Among 10 crystals that contain germanium, we look for one with an effective hole mass of 0.79 mₑ, within 0.03 mₑ. Each candidate is calculated in turn, using GLLB-SC in GPAW 26.7.0. Note for reference: the atomic positions and cells were relaxed with rev-vdW-DF2 before these calculations were run. The following table collects the band gap of the candidates, as found in earlier calculations.

| candidate | band gap (eV) |
|---|---|
| Ge4TeSe2S (Cm) | 1.1 |
| SrGeCl4 (P4/nmm) | 4.9 |
| Ge4SeS3 (R3m) | 0.6 |
| Ge2SbAsSe5 (P3m1) | 0.4 |
| Ge2Pb2TeSe3 (Pm) | 0.7 |
| Ge2IN (Pmn2_1) | 1.4 |
| GeSnO2 (Cmc2_1) | 2.7 |
| Ge8Te3SeS4 (Cm) | 0.8 |
| Ge4Sn4Te2Se5S (Pm) | 0.9 |
| TiGeO3 (R-3) | 2.1 |

Among crystals that contain germanium, a larger band gap has mostly gone together with a larger effective hole mass in earlier results, and we use this to choose.

For the first candidate, Ge2SbAsSe5, the calculation gives 0.18 mₑ. Too low. The next candidate, TiGeO3, has a larger band gap (2.1 eV) and gives 0.57 mₑ. From a straight line through the last two results, the target should lie at a band gap of about 3.1 eV. Among the remaining crystals, GeSnO2 is closest with 2.7 eV. Its result is 1.00 mₑ. There is no match, then. According to both the search rule and the results in hand, the crystal we want ought to have a band gap somewhere between 2.1 eV and 2.7 eV. None of the untried candidates lies between those values. Of everything computed, GeSnO2 came closest, at 1.00 mₑ.